The question is at which strain along [0001] under uniaxial stress the transverse strain of Al3AsPN (P3m1) reaches -0.379 %. A tolerance of 0.040 % is allowed. Calculations with vdW-DF-cx in SIESTA answer it. We can run the calculation at -1.5, -0.75, +0.75 and +1.5 %, and at no other setting.

At -0.75 %, the first run yields 0.220 %. The value so far is too high. We know that a crystal that is stretched in one direction usually shrinks across it. The next setting is therefore +0.75 %. It gives -0.218 %.

From the last two runs, a straight line gives about +1.30 %. We take +1.5 %, the nearest setting. It returns -0.393 %. This matches the target of -0.379 % within the tolerance. The search ends after three runs.

Each run described above appears once in the next table. The rows follow the order of the calculations.

| strain (%) | transverse strain (%) |
|---|---|
| -0.75 | 0.220 |
| 0.75 | -0.218 |
| 1.5 | -0.393 |